Aim: find the biaxial strain in the (10-10) plane at which LiNbO3 (R-3) has a density of 4.38 g/cm³, within 0.01 g/cm³, using PET-OMAD-S in UPET. Settings are limited to -1.2, 0, +1.2 and +2.4 %.

Starting at 0 % gives 4.45 g/cm³. The current result is too high. This points to +2.4 %, because stretching a crystal usually lowers its density, and the run at +2.4 % gives 4.31 g/cm³. The linear estimate from the last two runs is about +1.2 %, so the next run is at +1.2 %, the nearest setting: 4.38 g/cm³. The result is within tolerance, which ends the search after three runs.

In order of execution, the runs described above were:

```
strain (%),density (g/cm³)
0,4.45
2.4,4.31
1.2,4.38
```